We want the pressure at which Rb2O (antifluorite) has a minimum direct gap of 3.58 eV, give or take 0.02 eV, and find it with HSE06 in the unnamed code. The set of possible runs is fixed: 0, 0.5, 1, 1.5 and 2 GPa.

We start at 2 GPa, which gives 3.66 eV. The first run used the setting at one end of the range, and its value came out too high. That leaves only the settings on one side, so 1 GPa is tried next. It gives 3.49 eV.

On a straight line through the two most recent points, the target would be met at about 1.53 GPa. The closest available setting, 1.5 GPa, gives 3.58 eV. This meets the target of 3.58 eV within the tolerance, so no further runs are needed.